# Finding the biaxial strain in the (0001) plane that gives BN (P6_3/mmc) the right mean nearest-neighbour distance

This search looks for the biaxial strain in the (0001) plane that brings the mean nearest-neighbour distance of BN (P6_3/mmc) to 1.4617 Å, to within 0.0030 Å, using rVV10 in VASP. Because runs can only be performed at 0, +1.2, +2.4 and +3.6 %, the question comes down to choosing among these settings.

The first run, at +1.2 %, gives 1.4698 Å. It is known that stretching a crystal usually moves its atoms apart. Since the value found so far is too high, the search shifts accordingly to 0 %, where the result is 1.4524 Å. The search closes without a match. The target of 1.4617 Å lies between the results for 0 % and +1.2 %, two adjacent settings, but both miss by more than the tolerance allows. Of the pair, +1.2 % comes nearest with 1.4698 Å. Interpolating linearly between them puts the target at about +0.6 %.